Here I determine the biaxial strain in the (100) plane at which Ba4ZrHfTi2O12 (Amm2) reaches an in-plane stress of -5.61 GPa, within 0.50 GPa, by calculation with PET-OMat-S in UPET. For the calculations, I am limited to -2, -1, +1 and +2 %.

My first calculation is at -1 %, and the result is -2.67 GPa. So far the value is too high. From physics, more stretching needs more tensile stress. I therefore continue with -2 %, and the result is -5.75 GPa. This is within the tolerance, so the search ends here after two runs.